For ScInSiGeO7 (P1), the biaxial strain in the (001) plane is sought at which the band gap equals 3.460 eV to within 0.010 eV. Each run uses PBE in CP2K. The crystal structures were relaxed beforehand with PBEsol. The available settings are limited to -2.4, -1.2, 0, +1.2 and +2.4 %.

We start at 0 %, which gives 3.384 eV. Being below the target, this result alone does not show which way to move. A run at +2.4 % gives 3.201 eV. A linear estimate from the last two runs places the target near -1.0 %. The closest setting that can be run is -1.2 %, and it gives 3.436 eV.

The target is not yet reached in this direction. At -2.4 %, further on, the value is 3.464 eV. This meets the target of 3.460 eV within the tolerance, and no further runs are needed. Interpolating between the runs gives about -2.23 % for exactly 3.460 eV.

The following table collects every run described above, ordered as they were carried out.

<table>
<tr><th>strain (%)</th><th>band gap (eV)</th></tr>
<tr><td>0</td><td>3.384</td></tr>
<tr><td>2.4</td><td>3.201</td></tr>
<tr><td>-1.2</td><td>3.436</td></tr>
<tr><td>-2.4</td><td>3.464</td></tr>
</table>